We look for the pressure at which Ge2TeSe (P4/mmm) has a mean nearest-neighbour distance of 2.845 Å. A difference of 0.002 Å is allowed. The runs use AM05 in VASP. The choice is limited to 0, 0.5, 1, 1.5 and 2 GPa. A run at a setting in between is not possible.

We start at 0 GPa. The result is 2.876 Å.

So far the result is too high. Because pressure usually brings the atoms closer together, the next setting is 0.5 GPa. It gives 2.868 Å.

Fit a straight line to the last two points. It predicts the target at about 1.94 GPa. So we try 2 GPa, which gives 2.845 Å.

It is within the tolerance. So three runs were enough to reach the target.